Search over the pressure for a target density of Cs2InAgBr6 (Fm-3m)

The pressure at which the density of Cs2InAgBr6 (Fm-3m) reaches 5.271 g/cm³, within 0.040 g/cm³, is sought by calculations with PBEsol in VASP. Calculations are available for 0, 1.5, 3, 4.5 and 6 GPa only.

Starting at 0 GPa, a value of 4.944 g/cm³ is obtained. It is known that pressure raises the density. As the current value is too low, 1.5 GPa is run next and gives 5.176 g/cm³.

The last step went the right way but not far enough, so 3 GPa, further on, is tried next. It gives 5.370 g/cm³. The target of 5.271 g/cm³ falls between the results for 1.5 GPa and 3 GPa, which are adjacent settings, yet neither result is within the tolerance. 1.5 GPa comes closest, at 5.176 g/cm³. A straight line between the two results gives about 2.2 GPa.